Using SevenNet-0 in SevenNet, we calculate the Debye temperature of 14 crystals of space group Cm one by one until one reaches 204.43 K within 10.00 K. For every candidate, we know the mean atomic mass in advance, as the table shows.

```
candidate	mean atomic mass (u)
Zn5Te3Se2	86.8
Cd3Pb3Te3SeS2	123.7
NaMn2HO5	23.8
TaBi2SbO8	70.7
Nb3W3C2N4	75.9
Al2In3AsP4	59.7
AlIn2As3	80.2
TaNb2Al7Co2	56.1
Al3Ga2P4N	35.8
YSc2InO6	39.0
Ge11Sn	76.5
Hf3Nb3CrN7	68.9
ScAlGaInS6	44.9
Ti4Pb2ClO9F	47.3
```

The search draws on earlier results for crystals of space group Cm, in which the Debye temperature is mostly lower where the mean atomic mass is higher.

The first candidate is Al3Ga2P4N, and its Debye temperature comes out as 416.93 K.

Since the value lies above the target, we choose a higher mean atomic mass and calculate Zn5Te3Se2 (86.8 u), which gives 197.56 K.

That meets the target of 204.43 K: Zn5Te3Se2 gives 197.56 K, after two runs in total.